At which pressure the density of PtWS4 (P2/m) reaches 7.204 g/cm³, within 0.010 g/cm³, is determined below by a series of rVV10 calculations in the unnamed plane-wave code. The available runs are restricted to the settings 0, 0.5, 1 and 1.5 GPa.

A first calculation at 0 GPa gives 7.118 g/cm³. The last value was too low. Because pressure raises the density, the search continued at 1 GPa, where the value is 7.279 g/cm³.

A straight line through the last two runs reaches the target at about 0.53 GPa. The nearest available setting is 0.5 GPa, which gives 7.202 g/cm³. The value is within the tolerance of the target, so the search stops here, after three runs in total.